The question was which of 11 crystals of space group P4/mmm that contain bromine had a Young's modulus of 21 GPa, within 1 GPa. It was answered by PBEsol calculations in VASP 6.6.1, one candidate after another.

Values of the mean nearest-neighbour distance were available from earlier calculations for all candidates. They are collected in the table below.

| candidate | mean nearest-neighbour distance (Å) |
|---|---|
| Rb2BrCl | 3.35 |
| Cs3RbIBrCl2 | 3.53 |
| CsPbI2Br | 3.29 |
| Na2BrF | 2.72 |
| CsScBrCl2 | 2.78 |
| CuAgBr2 | 2.75 |
| CsSnI2Br | 3.23 |
| Li2BrCl | 2.62 |
| Rb2PdBr4 | 2.74 |
| Ti2SnBrN3 | 2.21 |
| RbNaBr2 | 3.25 |

Earlier results for crystals of space group P4/mmm that contain bromine showed that those with a larger mean nearest-neighbour distance mostly had a lower Young's modulus. This guided the choice of candidates.

1. The first calculation, for Cs3RbIBrCl2, gave a Young's modulus of 15 GPa.
2. This was too low, so a crystal with a smaller mean nearest-neighbour distance came next: Rb2BrCl, with a mean nearest-neighbour distance of 3.35 Å. It gave 19 GPa.
3. The straight line through the two latest results met the target at a mean nearest-neighbour distance of about 3.26 Å, and RbNaBr2, at 3.25 Å, was the nearest candidate left. It gave 21 GPa.

This crystal met the target of 21 GPa and was therefore the one sought.